Which of 11 crystals that contain gold comes to a density of 1.76 g/cm³, within 0.40 g/cm³, was determined through successive PBE calculations in VASP, one candidate per run.

The mean atomic mass of each candidate is already known and is listed in the following table.

| candidate | structure | mean atomic mass (u) |
|---|---|---|
| YAu | CsCl type | 143 |
| CdAu | CsCl type | 155 |
| Au3ClO | Pm-3m | 128 |
| HoAuCl4 | P6/mmm | 84 |
| MgZr2Au2 | I4/mmm | 120 |
| YbAuS3 | cubic perovskite | 93 |
| Au2ReO4 | F-43m | 92 |
| K5Au | P-6m2 | 65 |
| HfAu2 | I4/mmm | 191 |
| Cd2Au | rutile | 141 |
| AuW | NiAs type | 190 |

Earlier results for crystals that contain gold show that those with a higher mean atomic mass mostly have a higher density, and this trend guided the choice. The search begins with Au2ReO4, which gives 9.05 g/cm³. This is too high, so a crystal with a lower mean atomic mass is taken next: K5Au, with a mean atomic mass of 65 u. It gives 1.56 g/cm³. Its result meets the target of 1.76 g/cm³ within the tolerance, which identifies it as the crystal sought.